What biaxial strain in the (0001) plane brings the mean nearest-neighbour distance of ZrNbN2 (P-6m2) to 2.2552 Å? We accept anything within 0.0010 Å and find it with optB88-vdW calculations in SIESTA. Keep in mind that runs are possible only at -1, -0.5, 0, +0.5 and +1 %, and at no other setting.

At 0 %, our first calculation comes out at 2.2450 Å.

Here the physics tells us where to go: stretching a crystal usually moves its atoms apart. Our value is too low, so we step to +1 % and get 2.2551 Å.

That falls within the tolerance, so we are done.